The question is at which biaxial strain in the (0001) plane the volume per atom of Al2GaAs3 (P3m1) reaches 23.14 Å³, within 0.03 Å³. I answer it with PBEsol calculations in the unnamed code. The set of settings I can compute is fixed to 0, +0.5, +1 and +1.5 %, and no other setting can be checked.

Run 1 is at 0 %. It gives 22.79 Å³.
So far the value is too low. It is known that stretching a crystal usually gives it more volume. I therefore choose +0.5 % as the next setting and obtain 22.95 Å³.
From a straight line through the last two results, I expect the target near +1.09 %. At +1 %, the nearest setting I can use, the result is 23.13 Å³.
The result lies within the tolerance. I end the search after three runs.